Among 12 crystals that contain strontium, a crystal with a band gap of 4.755 eV (tolerance 0.100 eV) is sought. Candidates are calculated one after the other with HSE06@PBE using GPAW. The geometries used here had been relaxed with PBE.

Known values of the mean atomic mass are given for all candidates in the following table.

```
candidate           mean atomic mass (u)
Sr2ZrHfO6 (P4/mbm)                 54.09
Sr2ZnWO6 (Fm-3m)                   52.05
BaSrSO (R3m)                       68.25
Sr2PtSO6 (I4/m)                    49.84
SrCaHgSn (I-4m2)                  111.75
Sr2ZnB2O6 (C2/m)                   32.57
SrHfAl6O12 (C2)                    31.00
SrCaZr2O6 (Amm2)                   40.61
Sr4P2O (I4/mmm)                    61.20
SrCaBrCl3 (R3m)                    52.33
Sr2PdO3 (Immm)                     54.94
Sr2MgWO6 (I4/m)                    47.94
```

The choice is guided by earlier results for crystals that contain strontium, in which the band gap is mostly smaller where the mean atomic mass is higher. A first calculation is made for BaSrSO, giving 3.358 eV. Since the result is too low, a lower mean atomic mass is required. The candidate Sr2ZnWO6 (52.05 u) gives 4.778 eV. The target, 4.755 eV, is met by this crystal, which is therefore the one sought.